We sought the biaxial strain in its plane at which the maximum zone-centre phonon frequency without LO shift of BSb (single layer) reached 735 cm⁻¹ to within 4 cm⁻¹, using LDA calculations in Quantum ESPRESSO 7.5. Runs were possible only at -1, 0, +1 and +2 %.

We started at -1 %, which gave 763 cm⁻¹.

With the first run at one end of the range and its value too high, the remaining settings all lay on one side. We ran +1 % next and obtained 704 cm⁻¹.

A straight line through the last two runs reached the target at about -0.1 %. The nearest available setting was 0 %, which gave 733 cm⁻¹.

It was within the tolerance, so the search stopped there.